At what share of Sc replaced by Al does ScN (rock salt) reach a Debye temperature of 1151.56 K, to within 30.00 K? Calculations with PBEsol in VASP 6.6.1 answer this. Only the settings 0, 25, 50, 75 and 100 % are available for runs.

Starting at 0 %, the result is 905.64 K. With the first run at the end of the available range and its result too low, the search can only move one way. Next is 50 %, which gives 996.24 K.

The result moved towards the target without reaching it, so 75 %, further along, is next. It yields 1079.08 K. From a straight line through the last two runs, the target should lie near 97 %. A run at 100 %, the nearest setting on offer, gives 1207.82 K. Since 75 % and 100 % are next to each other among the settings and the target of 1151.56 K lies between their results, there is nothing further to try. Neither is within the tolerance. The nearer result is 1207.82 K, for 100 %, and a straight line between the two reaches the target at about 89 %.